The question is which pressure brings the lattice parameter a of CdGeAs4P2 (P-6m2) to 3.56 Å, within 0.01 Å. It is answered by PBE+D3(BJ) calculations carried out with VASP. Runs are available at 0, 3, 6 and 12 GPa and at no intermediate or further settings.

At 0 GPa, the first calculation gives 3.60 Å. The result so far is too high. Since pressure usually shortens the lattice parameters, the next run used 3 GPa, which gave 3.55 Å. This is sufficiently close to the target of 3.56 Å, so the search ends after two runs. The interpolated setting that gives exactly 3.56 Å is about 2.40 GPa.